Which of 9 crystals of three elements has an elastic constant C13 of 71 GPa, within 2 GPa? The elastic constant C13 is calculated for one candidate at a time with PBE+D3(BJ) in CP2K.

The table below lists the mean nearest-neighbour distance for each candidate, taken from earlier calculations.

| candidate | mean nearest-neighbour distance (Å) |
|---|---|
| GaPO4 (I-4) | 1.60 |
| MgGeO3 (R-3) | 1.92 |
| In3AsP2 (P3m1) | 2.57 |
| Cd2AsCl (R3m) | 2.63 |
| InBAs2 (P-4m2) | 2.28 |
| AgAsS2 (R-3m) | 2.62 |
| Cd2SbCl (R3m) | 2.78 |
| Na2InSn (P6_3/mmc) | 3.09 |
| AlBAs2 (P-4m2) | 2.22 |

The choice is guided by earlier results for crystals of three elements, in which a larger mean nearest-neighbour distance is mostly accompanied by a lower elastic constant C13. For AgAsS2, the first candidate, the elastic constant C13 comes out at 65 GPa. With the result below the target, In3AsP2 follows, having a mean nearest-neighbour distance of 2.57 Å, which is smaller. Its result is 35 GPa. Against expectation, the result for In3AsP2 is further off, and the mean nearest-neighbour distance alone cannot be relied upon. With the result below the target, MgGeO3 follows, having a mean nearest-neighbour distance of 1.92 Å, which is smaller. Its result is 72 GPa. This crystal meets the target within the tolerance and is the one sought, found after three runs.